# Choosing the strain along [110] under uniaxial stress for a wanted volume per atom of Mg2GaCuSe4 (I-42m)

Question: at which strain along [110] under uniaxial stress does the volume per atom of Mg2GaCuSe4 (I-42m) reach 24.442 Å³, within 0.010 Å³? Calculations with PBEsol in SIESTA 5.4.2 answer it. We can run at 0, +0.8, +1.6 and +2.4 % only.

First run at +2.4 %: 24.558 Å³. The value so far is too high. Since stretching a crystal usually gives it more volume, the next run uses +1.6 %, which gives 24.498 Å³. From the last two runs, a straight line points to about +0.85 %. Running at the nearest setting, +0.8 %, gives 24.436 Å³. That is close enough to the target of 24.442 Å³, and the search stops after three runs.